At what biaxial strain in the (100) plane does the minimum direct gap of SiGe (C2/m) reach 0.50 eV, within 0.02 eV? Calculations with GFN1-xTB in tblite were used to find out. Bear in mind that we can only look at -0.75, 0, +0.75 and +1.5 %, since those are the settings for which runs can be done here.

The first run, at 0 %, gives 0.66 eV. That is too high, and one run alone does not show which way to move, so a second run was made at +1.5 %. It gives 0.46 eV. Because the target lies between what 0 % and +1.5 % gave, we chose +0.75 %, which sits between the two, and got 0.56 eV. No setting reaches the target within the tolerance. The target of 0.50 eV lies between the results for +0.75 % and +1.5 %, which are neighbours, but neither is close enough. The nearer one is +1.5 %, with 0.46 eV. A straight line between the two results would hit the target at about +1.20 %.

The table below lists every run described above, in the order in which they were made.

```
strain (%)  minimum direct gap (eV)
0                              0.66
1.5                            0.46
0.75                           0.56
```